Which of the crystals that contain gallium has the wanted effective hole mass?

Among 10 crystals that contain gallium, we look for one with an effective hole mass of 1.727 mₑ, within 0.060 mₑ. The effective hole mass is calculated with PBEsol using VASP, for one candidate after another. We begin with what is already known. Earlier calculations provide the minimum direct gap for every candidate, and these values are collected here.

| candidate | structure | minimum direct gap (eV) |
|---|---|---|
| GaIn2P3 | Cm | 0.7 |
| ScGa5N6 | Cm | 2.2 |
| Sc2GaAsN4 | Pm | 1.3 |
| BaGaBH2O3 | P6_3/m | 3.8 |
| Al2GaIn4P7 | R3m | 0.8 |
| Ga4InP5 | I-4m2 | 1.3 |
| Ga3In2N5 | C2 | 0.6 |
| AlGa2P3 | I-4m2 | 1.7 |
| Ga3InN4 | I-42m | 1.0 |
| Sc2AlGaSb4 | P3m1 | 0.6 |

The choice is guided by earlier results for crystals that contain gallium. In these, a larger minimum direct gap mostly comes with a larger effective hole mass. For the first candidate, AlGa2P3, the effective hole mass is 0.252 mₑ. As the value falls short of the target, a crystal with a larger minimum direct gap is chosen next. This is BaGaBH2O3, at 3.8 eV, and the result is 1.814 mₑ. Too high. ScGa5N6, with a smaller minimum direct gap of 2.2 eV, comes next. It yields 1.240 mₑ. After three runs, it is worth taking stock. The rule behind the search, together with the values computed so far, places the wanted minimum direct gap between 2.2 eV and 3.8 eV. None of the candidates left to try has a value in that interval, so the search stops at this point. Of the crystals computed, BaGaBH2O3 came closest, at 1.814 mₑ.